Out of 17 crystals of two elements, we look for one with a band gap of 4.78 eV, within 0.30 eV, and compute the band gap one candidate at a time with HSE03 in the unnamed plane-wave code. The geometry comes from another method: we relax each crystal structure with PBEsol before computing anything else. The mean atomic mass is known for each crystal, and we list it below:

```json
[
  {"candidate": "SiO2", "structure": "P4_12_12", "mean atomic mass (u)": 20.0},
  {"candidate": "GaP", "structure": "R-3m", "mean atomic mass (u)": 50.3},
  {"candidate": "FeS2", "structure": "Pnnm", "mean atomic mass (u)": 40.0},
  {"candidate": "MgO", "structure": "rock salt", "mean atomic mass (u)": 20.2},
  {"candidate": "NbO2", "structure": "rutile", "mean atomic mass (u)": 41.6},
  {"candidate": "ZrO2", "structure": "Pca2_1", "mean atomic mass (u)": 41.1},
  {"candidate": "GaP", "structure": "NiAs type", "mean atomic mass (u)": 50.3},
  {"candidate": "BN", "structure": "wurtzite", "mean atomic mass (u)": 12.4},
  {"candidate": "TiO2", "structure": "P3_221", "mean atomic mass (u)": 26.6},
  {"candidate": "SiGe", "structure": "zinc blende", "mean atomic mass (u)": 50.4},
  {"candidate": "InAs", "structure": "wurtzite", "mean atomic mass (u)": 94.9},
  {"candidate": "SnO2", "structure": "rutile", "mean atomic mass (u)": 50.2},
  {"candidate": "CdO", "structure": "rock salt", "mean atomic mass (u)": 64.2},
  {"candidate": "NiO", "structure": "R-3m", "mean atomic mass (u)": 37.3},
  {"candidate": "PdSe", "structure": "NiAs type", "mean atomic mass (u)": 92.7},
  {"candidate": "Ge3Sb4", "structure": "P31c", "mean atomic mass (u)": 100.7},
  {"candidate": "Nb2O5", "structure": "Cmmm", "mean atomic mass (u)": 38.0}
]
```

Among crystals of two elements, a higher mean atomic mass mostly goes with a smaller band gap, judging by earlier results. That guides our choice here.

We try InAs first and find 0.33 eV. That is too low, so we pick a crystal with a lower mean atomic mass: SnO2, at 50.2 u, which gives 2.51 eV. Since we're below the target, we try TiO2, with its lower mean atomic mass of 26.6 u. It gives 4.83 eV. Here we find it: this is the crystal we are after.